Target Young's modulus of GaCu6Sn (P-6m2): search over share of Cu replaced by Ag

At which share of Cu replaced by Ag does the Young's modulus of GaCu6Sn (P-6m2) reach 78 GPa, within 4 GPa? This is determined by calculations with PET-OMat-S in UPET. No settings other than 0, 33.3, 83.3 and 100 % were considered in the calculations.

First, a run at 83.3 % is performed, giving 40 GPa. The result lies below the target. To find the direction, a second run is performed at 33.3 %, which yields 78 GPa. This value lies within the tolerance, so the search was concluded after two runs.